## Finding the strain along [100] under uniaxial stress at which CoNi2Si6 (Immm) reaches a target mean nearest-neighbour distance

The task is set for CoNi2Si6 (Immm). At which strain along [100] under uniaxial stress does its mean nearest-neighbour distance come to 2.320 Å, within 0.001 Å? Calculations with MACE-MPA-0 in MACE are used to answer this. Runs are possible only at -3, -1.5, 0, +1.5 and +3 %.

At 0 %, a first value of 2.326 Å is obtained. The present value is too high. The side to search is set by a known relation: stretching a crystal usually moves its atoms apart. Accordingly -3 % is used. It yields 2.320 Å. The result is close enough to 2.320 Å, and the search is complete.